The biaxial strain in the (001) plane at which BaTiO3 (cubic perovskite) reaches the band gap I was after

My question here is simple: what biaxial strain in the (001) plane brings the band gap of BaTiO3 (cubic perovskite) to 1.625 eV, give or take 0.010 eV? To find out, I ran PBE calculations in Quantum ESPRESSO 7.5. The settings available to me were limited to 0, +1, +2 and +3 %.

At 0 %, the result is 1.772 eV. At the edge of the available range, the first setting gives a value above the target. The search is thus restricted to one side. Setting +1 % is tried next and yields 1.712 eV.

A straight line through the last two runs reaches the target at about +2.4 %. The nearest setting available is +2 %, and it gives 1.652 eV. That step went the right way but not far enough, so I went further, to +3 %. It gives 1.595 eV. No available setting meets the target of 1.625 eV within the tolerance. It sits between the results for +2 % and +3 %, which are neighbours, and the nearer one is +2 % at 1.652 eV. Interpolating linearly between the two puts the target at about +2.5 %.